Using PBEsol in VASP, we go through 13 crystals that contain bismuth one at a time, looking for a formation energy of -1.13 eV/atom within 0.09 eV/atom.

Earlier calculations give us the mean nearest-neighbour distance of every candidate, listed below.

\begin{tabular}{lrr}
\hline
candidate & structure & mean nearest-neighbour distance (Å) \\
\hline
LuNiBi & half-Heusler & 2.733 \\
Sc6GaBiC2 & P4/mmm & 2.413 \\
KCaBi & P4/nmm & 3.317 \\
AlB2BiO6 & C2 & 1.481 \\
Na3BiSe4 & Cmmm & 2.916 \\
ScFeBi2O6 & P4/mmm & 2.072 \\
Bi2IBrO2 & Pmn2\_1 & 2.502 \\
Al4GaBiAs4 & R3m & 2.481 \\
LiPb2BiO6 & R3 & 2.174 \\
Ba2TaBiO6 & Amm2 & 2.148 \\
Li2TlBiCl6 & Fm-3m & 2.958 \\
Zr4Bi4C & I4/mmm & 2.681 \\
PtBi2 & CdI2 type & 2.760 \\
\hline
\end{tabular}

Among crystals that contain bismuth, a larger mean nearest-neighbour distance mostly goes with a higher formation energy, according to earlier results. That helps us pick the next candidate. The first candidate, KCaBi, comes out at -0.71 eV/atom. Above the target, so we choose Li2TlBiCl6, whose mean nearest-neighbour distance of 2.958 Å is smaller, and obtain -1.00 eV/atom. A linear estimate from the last two results points to a mean nearest-neighbour distance of roughly 2.797 Å. The closest remaining candidate is PtBi2, at 2.760 Å, which gives -0.20 eV/atom. The result for PtBi2 moved away from the target, against the rule of thumb, so the mean nearest-neighbour distance is not all that counts. We carry on with the search. Since the result is above the target, we pick LiPb2BiO6, with a smaller mean nearest-neighbour distance of 2.174 Å. Result: -1.17 eV/atom. That is within the tolerance, so the search is over.